Candidate search for a specified effective electron mass among crystals that contain arsenic

Calculations with PBEsol in Quantum ESPRESSO 7.5 were run on one candidate at a time to find which of 8 crystals that contain arsenic had an effective electron mass of 0.412 mₑ, within 0.010 mₑ. Earlier calculations had already given band gap for every candidate. These values are listed below.

```
candidate	structure	band gap (eV)
Na2NbAsO6	R32	1.64
Li3As	P6_3/mmc	0.55
Ga4SbAsP2	I-4	0.68
AlBAs2	R3m	0.35
Al4GaIn5As6P4	Pm	0.56
BaSrAsI	R3m	1.23
BaSrCd2As4O14	P1	2.58
Sr3AsCl3	Pm-3m	1.49
```

Among crystals that contain arsenic, a larger band gap had mostly gone with a larger effective electron mass in earlier results, and the choice was guided by this. Starting with Na2NbAsO6, the result was 0.613 mₑ. To bring the value down toward the target, Ga4SbAsP2 was taken next for its smaller band gap of 0.68 eV. The result was 0.064 mₑ. The last two results, joined by a straight line, suggested a band gap of about 1.29 eV. The next run was therefore for BaSrAsI, at 1.23 eV, and gave 0.416 mₑ. This crystal was within the tolerance of the target, and the search ended after three runs.